**Which of the point defects in crystals that contain oxygen has the wanted change in volume per atom**

Which of 11 point defects in crystals that contain oxygen has a change in volume per atom of 2.39 %, within 0.20 %? We answer this by calculating the change in volume per atom with r2SCAN in GPAW 26.7.0, one candidate after the other. Earlier calculations have already provided the distance to the site's neighbours of these candidates. They are listed here.

```json
[
  {"candidate": "ZnO", "crystal structure": "rock salt", "defect": "25% N", "mean distance to neighbours (Å)": 2.1314},
  {"candidate": "Ba3HfTi2O9", "crystal structure": "Pmm2", "defect": "Cl-doped, cell of 30 atoms", "mean distance to neighbours (Å)": 2.4833},
  {"candidate": "WO2", "crystal structure": "rutile", "defect": "25% N", "mean distance to neighbours (Å)": 1.9713},
  {"candidate": "YAl3O6", "crystal structure": "R3", "defect": "16.7% Ge", "mean distance to neighbours (Å)": 2.1745},
  {"candidate": "B6O", "crystal structure": "R-3m", "defect": "25% N", "mean distance to neighbours (Å)": 1.4710},
  {"candidate": "SiGeN2O", "crystal structure": "P2_1", "defect": "25% As", "mean distance to neighbours (Å)": 2.3369},
  {"candidate": "TiVO3", "crystal structure": "R3c", "defect": "25% Pb", "mean distance to neighbours (Å)": 2.4976},
  {"candidate": "Ba2NbFeO6", "crystal structure": "P4/mmm", "defect": "16.7% F", "mean distance to neighbours (Å)": 2.0692},
  {"candidate": "CdCu2SnO4", "crystal structure": "C2/m", "defect": "25% Zn", "mean distance to neighbours (Å)": 1.8871},
  {"candidate": "Cs2Al2As2O7", "crystal structure": "Imm2", "defect": "Cl-doped, cell of 26 atoms", "mean distance to neighbours (Å)": 2.3243},
  {"candidate": "MgO", "crystal structure": "rock salt", "defect": "Zn-doped, cell of 32 atoms", "mean distance to neighbours (Å)": 2.1297}
]
```

In earlier results for point defects in crystals that contain oxygen, the change in volume per atom has mostly been larger where the distance to the site's neighbours is larger, so the distance to the site's neighbours serves as a guide for picking candidates. For the first candidate, B6O with 25% N, the calculation gives 0.45 %. That is too low, so the next candidate has a larger distance to the site's neighbours: CdCu2SnO4 with 25% Zn, with 1.8871 Å. It gives 2.29 %. That settles it after two runs: this crystal is the one we were looking for.